Target mean nearest-neighbour distance of HfTi4C2N3 (R3m): scan over biaxial strain in the (0001) plane

The aim was to find the biaxial strain in the (0001) plane at which the mean nearest-neighbour distance of HfTi4C2N3 (R3m) reached 2.1544 Å, within 0.0010 Å. This was answered with r2SCAN calculations in VASP 6.6.1. Runs were possible only at the following settings: -1, -0.5, 0, +0.5 and +1 %.

The run at +0.5 % came first and gave 2.1594 Å. So far the value had been too high. It is known that stretching a crystal usually moves its atoms apart. On that basis -0.5 % was chosen next, and it gave 2.1481 Å. A straight line through the last two runs reached the target at about +0.06 %. The nearest setting available, 0 %, gave 2.1538 Å. The value lay within the tolerance, which ended the search.

The following table lists the runs in the order they were made.

| strain (%) | mean nearest-neighbour distance (Å) |
|---|---|
| 0.5 | 2.1594 |
| -0.5 | 2.1481 |
| 0 | 2.1538 |